The aim here is to find the pressure at which NbPtS4 (P2/m) has a lattice parameter b of 3.482 Å, give or take 0.001 Å. Each run uses PBE+D3(BJ) in VASP 6.6.1. The available settings are limited to 0, 0.5, 1 and 2 GPa.

First up is 0 GPa, giving 3.493 Å. The current value is too high. It is known that pressure usually shortens the lattice parameters, so 0.5 GPa is the sensible next setting. It gives 3.488 Å. A straight line through the last two runs reaches the target at about 1.10 GPa. The nearest available setting is 1 GPa, which gives 3.482 Å. This result is within tolerance, and the search is done.